Finding the pressure that gives Y2HfTiO7 (Cm) a chosen lattice parameter c

The question is this. At which pressure does the lattice parameter c of Y2HfTiO7 (Cm) reach 5.8049 Å, within 0.0080 Å? We answer it with calculations using PBE in the unnamed plane-wave code. The available settings are limited to 0, 2.5, 5 and 10 GPa. Other settings cannot be computed.

A first calculation at 0 GPa gives 5.8761 Å. Here the result is too high. Since pressure usually shortens the lattice parameters, we can tell where to look rather than guess. The next run uses 5 GPa, and it yields 5.8018 Å. This is within the tolerance of the target, so the search ends after two runs.